**Tuning the lattice parameter c of HfSnS4 (P-4m2) through the pressure**

To find the pressure at which HfSnS4 (P-4m2) attains a lattice parameter c of 6.618 Å, within 0.010 Å, we performed a series of PBE calculations with CP2K 2026.2. Since runs are possible only at 0, 1.5, 3 and 6 GPa, the answer is restricted to these values.

The first calculation, at 0 GPa, gives 6.901 Å. It is known that pressure usually shortens the lattice parameters. As the current result was too high, this pointed to 1.5 GPa as the next setting, and the run there gave 6.807 Å. Although the change went the right way, it was too small, and the next calculation was therefore made further on, at 3 GPa. It yields 6.732 Å. A straight line through the last two results reaches the target at about 5.3 GPa. The nearest available setting is 6 GPa, which gives 6.612 Å. This value lies within the tolerance, so the search was complete after four runs.